My goal was a band gap of 2.670 eV for InCuCl4 (P2/m), within 0.020 eV, by adjusting the pressure. I did the calculations in the unnamed plane-wave code at the B3LYP level. The atomic positions and cells were taken from a prior PBE+D3(BJ) relaxation. The settings available to me are 0, 2, 4 and 8 GPa, and nothing in between.

I started at 0 GPa and got 2.348 eV.

The value from my first run was too low, and that run had used the last setting available in that direction. That left one side only, so I tried 4 GPa and got 2.523 eV.

The last two runs, joined by a straight line, point to about 7.4 GPa. I went with 8 GPa, the closest I could do, which gave 2.673 eV.

This is close enough to 2.670 eV, and the search ended with that run.